Search over the shear strain between [0001] and [11-20] for a target mean nearest-neighbour distance of BeO (wurtzite)

To locate the shear strain between [0001] and [11-20] giving a mean nearest-neighbour distance of 1.6387 Å (within 0.0005 Å) for BeO (wurtzite), a series of PBEsol calculations was run in VASP 6.6.1. The grid of settings comprised 0, +1.12, +2.25 and +3.38 % only.

Starting at 0 %, we obtained 1.6459 Å. The starting run was made at the end of the available range, and its value was too high. Only settings on one side were left, and +1.12 % was tried next. It gave 1.6431 Å. A linear estimate from the last two runs placed the target near +2.9 %, so the next run was made at +3.38 %, the closest available setting. It gave 1.6377 Å. The target was bracketed by +1.12 % and +3.38 %, and a run at +2.25 % in between gave 1.6404 Å. No available setting reproduced the target of 1.6387 Å within the tolerance. It lay between the results for the neighbouring settings +2.25 % and +3.38 %. The better of these was +3.38 %, with 1.6377 Å, and a straight line through both results crossed the target at approximately +3.0 %.